### Search over biaxial strain in the (0001) plane for a target density of Ti (hcp)

It is to be determined at which biaxial strain in the (0001) plane the density of Ti (hcp) is 4.53 g/cm³, with a tolerance of 0.01 g/cm³. PW91 calculations in VASP 6.6.1 are used for this. The runs are limited to -1.5, 0, +1.5 and +3 %, and no other settings can be calculated.

A first run was made at 0 %, giving 4.61 g/cm³. The value obtained so far is too high. Since stretching a crystal usually lowers its density, the next run is made with +3 %, which gives 4.46 g/cm³. A straight line through the last two runs reaches the target at about +1.6 %. The nearest available setting, +1.5 %, was run next and gave 4.53 g/cm³. The value is accepted, since it falls within the tolerance of the target. The search ends after three runs.